Among 15 crystals that contain yttrium, one with a Debye temperature of 240.2 K is sought, within 20.0 K. The Debye temperature comes from SevenNet-l3i5+D3(BJ) runs in SevenNet 0.13.0, one candidate after the other. The mean atomic mass of each candidate is already known:

| candidate | structure | mean atomic mass (u) |
|---|---|---|
| Gd3YSc4O12 | Pm | 47 |
| NaYSn2O6 | P4/mmm | 45 |
| Y2AlGa3In2O12 | R3 | 42 |
| YSc4N5 | R-3m | 34 |
| LaY2ScO6 | R3 | 46 |
| YNiSb | half-Heusler | 90 |
| YPdSb | half-Heusler | 106 |
| Y2HfTiO7 | Imma | 47 |
| YScAl2O6 | P-3m1 | 28 |
| Y4HfTi3O14 | R-3m | 41 |
| GdY3Sc4O12 | Pm | 40 |
| YSc2In2N5 | C2/m | 48 |
| YSc4N5 | C2/m | 34 |
| GdYSc2O6 | Pmn2_1 | 43 |
| YPtSb | half-Heusler | 135 |

For crystals that contain yttrium, earlier results link a higher mean atomic mass to a lower Debye temperature in most cases, which helps pick the next candidate.

For YScAl2O6, the first candidate, the Debye temperature comes out as 672.0 K. Since the value is too high, YPdSb is tried next for its higher mean atomic mass of 106 u. It gives 251.1 K. This crystal meets the target of 240.2 K, and the search ends after two runs.